## A target band gap among crystals of space group R3c

This section searches 11 crystals of space group R3c for one with a band gap of 0.846 eV, to within 0.200 eV. Candidates are calculated one at a time with SCAN in VASP 6.6.1. All structures entering these calculations had previously been relaxed with r2SCAN.

The following table gives the mean atomic mass of each candidate, which is known beforehand.

```
candidate,mean atomic mass (u)
BiFeO3,63
ScAlO3,24
InFeO3,44
GaInS3,56
AlFeO3,26
MgSiO3,20
MgTiO3,24
AgNbO3,50
MgZrO3,33
GaFeO3,35
ZnGeO3,37
```

Earlier results for crystals of space group R3c indicate that a higher mean atomic mass mostly goes together with a smaller band gap. The choice of candidates was based on this. Starting with MgTiO3, the calculated band gap is 3.911 eV. As this is above the target, the next candidate is InFeO3, whose mean atomic mass of 44 u is higher. Its calculation yields 1.040 eV. This crystal is therefore the one that was sought, found after two runs.